The question is at which strain along [001] under uniaxial stress the density of BaSrHf2O6 (P4/mmm) reaches 7.740 g/cm³, within 0.005 g/cm³. I answered it with PBE calculations in VASP. Runs are only possible at -1, -0.5, 0, +0.5 and +1 %, so I'll stick to those.

My first run was at 0 %, which gives 7.787 g/cm³. At this point the value is too high. Since stretching a crystal usually lowers its density, I moved to +1 %, which gave 7.739 g/cm³. Since this is within the tolerance, I ended the search here. For exactly 7.740 g/cm³, interpolation between the runs gives about +0.979 %.